Here 15 crystals of three elements are checked one at a time for a transverse speed of sound of 2.9 km/s, to within 0.1 km/s, using PET-OMAD-S in UPET. We have the volume per atom for all candidates from earlier calculations. They are listed here.

```
candidate     structure  volume per atom (Å³)
Ti2Zn3Rh3          Fmmm                13.807
ZrInCu2         Heusler                15.948
CsGeI3              R3m                40.638
Y2AsP            P4/mmm                22.933
NbVC               P3m1                12.218
BaAgSb         P6_3/mmc                30.454
Ga3As2P            Imm2                21.787
La4PTe3           Pm-3m                31.152
TaVN2               P-6                10.226
Na3PSe3           P2_13                24.270
AlCuIr             Imma                12.853
NaAlGe     half-Heusler                20.938
VAlB               Cmcm                10.695
Ti2MoN3           P-3m1                 9.463
LiLaGe           P6_3mc                22.421
```

The choice is guided by earlier results for crystals of three elements. There, crystals with a larger volume per atom mostly had a lower transverse speed of sound.

The first candidate is La4PTe3. Its transverse speed of sound comes out at 1.5 km/s. The last result sits below the target. Next comes NaAlGe, with its smaller volume per atom of 20.938 Å³, and it gives 3.0 km/s. Found it after two runs. The search ends.